## Matching a required uniaxial stress of LaRh3 (R-3m) through the strain along [11-20] under uniaxial stress

For LaRh3 (R-3m), the strain along [11-20] under uniaxial stress was varied to bring the uniaxial stress to 2.39 GPa, within 0.30 GPa. Each run was a PET-OMat-S calculation in UPET. Because runs were possible at -2, -1, +1 and +2 % only, the search was restricted to this set of settings.

The first run, at -1 %, gave -1.29 GPa. At this point the value was too low. From physics, more stretching needs more tensile stress. Following this, +1 % was run next and gave 1.13 GPa. A straight line through the last two runs reached the target at about +2.0 %. The nearest available setting was +2 %, which gave 2.40 GPa. As this was close enough to 2.39 GPa, the search was finished.